# Search over biaxial strain in the (10-10) plane for a target density of Mo6SnS8 (R-3)

The aim is a density of 5.511 g/cm³ for Mo6SnS8 (R-3), within 0.008 g/cm³, and the biaxial strain in the (10-10) plane needed for it is determined by calculation (GFN1-xTB, tblite). Runs are possible at -0.8, 0, +0.8 and +1.6 % and at no other settings.

A first run was made at 0 %, giving 5.615 g/cm³.

The result so far is too high. Given that stretching a crystal usually lowers its density, the appropriate next setting is +1.6 %, and the value obtained with it is 5.510 g/cm³. The value is accepted, since it falls within the tolerance of the target. The search ends after two runs.